The goal is a density of 4.94 g/cm³ for GaAlN2 (P-4m2), within 0.02 g/cm³. We change the pressure and calculate the density with LDA, using CP2K. Only the settings 0, 4, 8, 12 and 16 GPa can be used for the runs.

At 0 GPa, the first run gives 4.85 g/cm³. With 4 GPa we get 4.94 g/cm³. We chose this setting because the last value was too low and pressure raises the density. This is within the tolerance, so the search ends.